Our aim was to locate the strain along [111] under uniaxial stress at which Si7Ge (P-43m) has a transverse strain of 0.178 %, allowing a deviation of 0.030 %, and we did this through a series of PBE calculations in VASP 6.6.1. The calculations could only be carried out at -2, -1, +1 and +2 %, so the answer has to be read from these settings.

At -2 %, the first calculation returned 0.353 %.

The value obtained so far was too high, and since a crystal that is stretched in one direction usually shrinks across it, the search moved to +1 %, which gave -0.161 %.

A linear estimate from the latest two points places the target at roughly -1.0 %, and the run at the nearest setting, -1 %, returned 0.173 %.

Since this is within the tolerance, the search was complete.